We seek the biaxial strain in the (001) plane at which the maximum atomic spin moment of Mn3Ni8Pt (P4/mmm) reaches 3.54 μB within 0.01 μB, using calculations with PBE in SIESTA 5.4.2. Computations were restricted to 0, +1.2, +2.4 and +3.6 %.

We start at 0 %, which gives 3.49 μB. The value from the first run, made at an extreme setting, is below the target. The search therefore moves to the settings on one side, starting with +2.4 %, which gives 3.54 μB. This is within tolerance of the target, and the search ends.